To find a crystal among 11 crystals that contain gallium with a band gap of 2.6 eV (within 0.1 eV), I calculated candidates one at a time using LDA in the unnamed code.

The table below lists the volume per atom of each candidate, as known from earlier calculations.

| candidate | volume per atom (Å³) |
|---|---|
| GaGeTe (R-3m) | 26.51 |
| ScGa3 (Cu3Au type) | 15.99 |
| NaGa4 (I4/mmm) | 18.71 |
| Ga3AlN4 (P-43m) | 10.85 |
| GaN (P6_3/mmc) | 10.87 |
| GaIn15O24 (C2) | 12.53 |
| Ga2O3 (C2/m) | 10.22 |
| Nb4GaSe8 (F-43m) | 20.89 |
| GaAlN2 (P-4m2) | 10.64 |
| ScGa7N8 (Cm) | 11.39 |
| Ga2O3 (R-3c) | 9.41 |

Earlier results for crystals that contain gallium show that those with a larger volume per atom mostly have a smaller band gap, which helps guide the choice. For Nb4GaSe8, the first candidate, the calculation gives 0.0 eV. Too low. Moving to a smaller volume per atom, the next candidate is Ga2O3 (C2/m) at 10.22 Å³, giving 2.5 eV. Close enough: this is the crystal that was wanted.